## Adjustment of the mean nearest-neighbour distance of MgTi2O5 (Cmcm) by variation of the biaxial strain in the (001) plane

For MgTi2O5 (Cmcm), the biaxial strain in the (001) plane is to be found at which the mean nearest-neighbour distance comes to 1.9229 Å, with a tolerance of 0.0020 Å. The runs are done with PBE in VASP 6.6.1. The runs are restricted to 0, +1, +2 and +3 %.

A starting run at 0 % yields 1.8999 Å. Because stretching a crystal usually moves its atoms apart, a value that is too low indicates on which side the next setting should lie. The setting +1 % was taken and yielded 1.9108 Å.

A straight line through the last two runs reaches the target at about +2.1 %. The nearest available setting, +2 %, gives 1.9220 Å. With this, the target of 1.9229 Å is met within the tolerance, and the search is ended.